The aim is to find, among 10 crystals of space group R3m, one with a maximum zone-centre phonon frequency without LO shift of 743.47 cm⁻¹, within 20.00 cm⁻¹. We calculate the maximum zone-centre phonon frequency without LO shift for one candidate at a time with PET-OMat-S in UPET 0.3.1.

Here is the volume per atom for each candidate, taken from earlier calculations.

```
candidate   volume per atom (Å³)
Si7Ge4C3                    16.4
Cd4HgSe5                    30.1
Si3Sn                       23.9
PtGeTeS                     20.7
In2Au2SnSb                  25.9
Al6InSb7                    31.1
Si3Pb5                      33.8
CoCu3N                      11.6
ScAl2GaN4                    9.5
In2AsN                      22.3
```

In earlier results for crystals of space group R3m, the ones with a larger volume per atom have mostly had a lower maximum zone-centre phonon frequency without LO shift. We use this to pick the next candidate.

1. The search begins with PtGeTeS, at 202.68 cm⁻¹.
2. That is too low, so next comes a crystal with a smaller volume per atom: ScAl2GaN4, at 9.5 Å³. It gives 737.75 cm⁻¹.

That fits, so the search stops with this crystal.